The question addressed here is at which biaxial strain in the (001) plane the mean nearest-neighbour distance of Si4GeSn (I-4m2) reaches 2.4635 Å, within 0.0020 Å, and calculations with GPAW at the PBEsol level are used to answer it. It should be kept in mind that the available settings are limited to 0, +1.5, +3 and +4.5 %.

The search begins at 0 %, where the result is 2.4160 Å. The result so far was too low, and since stretching a crystal usually moves its atoms apart, the next run used +3 %, which gave 2.4470 Å. The last two results, joined by a straight line, point to a setting of about +4.6 %. The nearest one, +4.5 %, gives 2.4629 Å. This lies within the tolerance, and the search ended there.